Suppose we need the density of GaAlN2 (P3m1) to be 4.602 g/cm³, within 0.010 g/cm³. We find the biaxial strain in the (0001) plane that achieves this by calculating with PET-OMAD-S in UPET at one setting after another. The calculations can only be run at the following settings: -2, -1, 0, +1 and +2 %.

A first run at 0 % returns 4.737 g/cm³. The result so far is too high. Since stretching a crystal usually lowers its density, the next setting should lie on the side that corrects this, so we ran +2 %, which gave 4.600 g/cm³. That is close enough to the target of 4.602 g/cm³, and no further runs were needed. In total the search took two runs.